Among 15 crystals that contain phosphorus, we look for one with a band gap of 2.597 eV ± 0.100 eV. Candidates are calculated one by one with PBE0@PBE in GPAW. The calculations start from structures that had already been relaxed with PBEsol.

The candidates and their known mean atomic masses:

| candidate | structure | mean atomic mass (u) |
|---|---|---|
| Ga6SbAs2P3 | Cm | 65.2 |
| NaPCO | R3m | 20.5 |
| Ga3AsP2 | Cc | 57.7 |
| Al2AsP | F-43m | 40.0 |
| Al5GaP6 | Pm | 32.5 |
| BaMg2P2 | P-3m1 | 49.6 |
| GaP | R-3m | 50.3 |
| Al4As3P | Pmm2 | 45.5 |
| Al2GaIn3P6 | P3m1 | 54.5 |
| Ga2AsP | R3m | 61.3 |
| Ga4SbAs2P3 | Cm | 64.3 |
| TlPO3 | P-42_1c | 56.7 |
| Sn2P2IBr | Cm | 84.4 |
| Sn2P2O7 | P2_1/c | 37.4 |
| KPTeH2O3 | Cm | 31.0 |

Among crystals that contain phosphorus, a higher mean atomic mass has mostly gone with a smaller band gap in earlier results, and the search uses this.

Sn2P2IBr is calculated first and gives 1.547 eV. Since the value falls short of the target, we pick Ga4SbAs2P3, with a lower mean atomic mass of 64.3 u. Its result is 1.119 eV. The rule of thumb fails for Ga4SbAs2P3, whose result is further from the target. Since the mean atomic mass does not tell the whole story, the search continues. To raise the value, the next choice has a lower mean atomic mass: Al4As3P, with 45.5 u, giving 2.596 eV. The search ends with Al4As3P, which gives 2.596 eV.